Among 11 crystals that contain carbon, one with a refractive index at 589 nm of 2.60 is wanted. Results within 0.03 count as a match. The refractive index at 589 nm comes from r2SCAN calculations in VASP 6.6.1, done for one candidate after another. Earlier calculations give the band gap for every candidate. We collect them in the following table.

| candidate | structure | band gap (eV) |
|---|---|---|
| CdCN2 | R-3m | 2.764 |
| CuTeCN | P6_3mc | 1.550 |
| YScC3N6 | Cm | 2.368 |
| Ga4C3 | R-3m | 0.490 |
| Mg2C3 | Pnnm | 1.973 |
| ZnCdC2N4 | R-3m | 2.676 |
| CuCNO | P6_3mc | 1.700 |
| ZnCN2 | R-3m | 2.512 |
| ScInC3N6 | Cm | 1.847 |
| Al3GaC3 | Pm | 1.537 |
| CuCSN | P6_3mc | 2.166 |

We use a trend to guide the search. For crystals that contain carbon, earlier results link a larger band gap to a lower refractive index at 589 nm in most cases.

1. The search begins with ZnCN2. Its refractive index at 589 nm is 2.27.
2. The value lies below the target. A crystal with a smaller band gap is therefore next. This is ScInC3N6, at 1.847 eV. The result is 2.53.
3. A straight line through the last two results puts the target at a band gap of about 1.668 eV. Of the remaining candidates, CuCNO comes nearest, with 1.700 eV. It gives 2.16.
4. The result for CuCNO is further from the target than before. The rule of thumb predicted the opposite. So the band gap does not explain everything. The search continues from here. Since the value is too low, the search moves to a smaller band gap. The next candidate is Al3GaC3, with 1.537 eV. It gives 2.97.
5. From the last two results, a straight line points to a band gap near 1.611 eV. Among those left, CuTeCN has the closest value, 1.550 eV. The calculation gives 2.58.

This crystal meets the target. No further candidates need to be checked.